# Search among crystals of space group P4_2/mnm for a set volume per atom

The aim is to find which of 8 crystals of space group P4_2/mnm has a volume per atom of 10.2 Å³, to within 0.6 Å³. The volume per atom is calculated for one candidate at a time with SCAN in VASP 6.6.1.

The table below gives the known mean atomic mass of every candidate.

```
candidate  mean atomic mass (u)
MgTe                       76.0
HfO2                       70.2
BeO                        12.5
TiS2                       37.3
TiO2                       26.6
Ga3Co                      67.0
GeO2                       34.9
MgS                        28.2
```

Among crystals of space group P4_2/mnm, a higher mean atomic mass has mostly gone with a larger volume per atom in earlier results. The search uses this to pick the next candidate.

The first calculation, for MgS, gives a volume per atom of 23.4 Å³. Since this lies above the target, the next candidate is BeO, with a lower mean atomic mass of 12.5 u. It gives 7.1 Å³. This is too low, so a crystal with a higher mean atomic mass is tried next: TiO2, whose mean atomic mass is 26.6 u. It gives 10.4 Å³. This crystal is therefore the one that was looked for, and no further candidates need checking.